The task is to tune the biaxial strain in the (0001) plane for ZrS2 (CdI2 type) until its electronic permittivity is 10.78, give or take 0.03. Each run is a PBE+D3(BJ) calculation in VASP. Only -1.5, -1, -0.5 and 0 % can be used as settings.

The first run is at 0 %. It gives 10.12. As the first run was made at an end of the range and fell short, there is just one direction left to explore. Trying -0.5 % gives 10.32. Draw a straight line through the last two points. It hits the target near -1.65 %. The next run is at -1.5 % and gives 10.79. The tolerance is met, and no further run is needed.